### Which strain along [001] under uniaxial stress gives NiSe (P4_2/mmc) the wanted mean nearest-neighbour distance

The target is a mean nearest-neighbour distance of 2.2905 Å for NiSe (P4_2/mmc), with a tolerance of 0.0007 Å. The setting varied is strain along [001] under uniaxial stress. Each run is a PBEsol calculation in Quantum ESPRESSO. Runs are available only at -3, -1.5, 0, +1.5 and +3 %.

At +3 %, the first result is 2.3017 Å. The last result was too high. The choice of the next setting follows from the fact that stretching a crystal usually moves its atoms apart. That setting is 0 %. It yields 2.2942 Å. A linear estimate from the last two runs puts the target near −1.5 %. The run is made at −1.5 %, the closest available setting. The result is 2.2905 Å. This is within the tolerance of the target. The search ends.